The search covers 8 crystals that contain selenium. Target: a minimum direct gap of 0.41 eV, tolerance 0.05 eV. Each candidate is calculated separately with LDA (VWN) in FLEUR. The crystal structures were relaxed beforehand with a different method, PBE.

For guidance, the already known mean atomic mass of the candidates is tabulated below.

\begin{tabular}{lrr}
\hline
candidate & structure & mean atomic mass (u) \\
\hline
SrSnSe2 & R-3m & 91.07 \\
Pb2SeS & R-3m & 131.36 \\
PbSe & rock salt & 143.09 \\
BeSe & zinc blende & 43.99 \\
ZnCd3Se2S2 & P3m1 & 78.08 \\
BaMgTeSe & R3m & 92.05 \\
GeSnTeSe & R3m & 99.48 \\
MgZnSe2 & P3m1 & 61.91 \\
\hline
\end{tabular}

Earlier results for crystals that contain selenium show that a higher mean atomic mass mostly goes with a smaller minimum direct gap. This guides the choice among crystals that contain selenium. The first candidate is SrSnSe2, with a minimum direct gap of 0.97 eV. The result is above the target, so the next candidate has a higher mean atomic mass: GeSnTeSe, at 99.48 u. It gives 0.40 eV. This crystal is the one sought. The search is complete.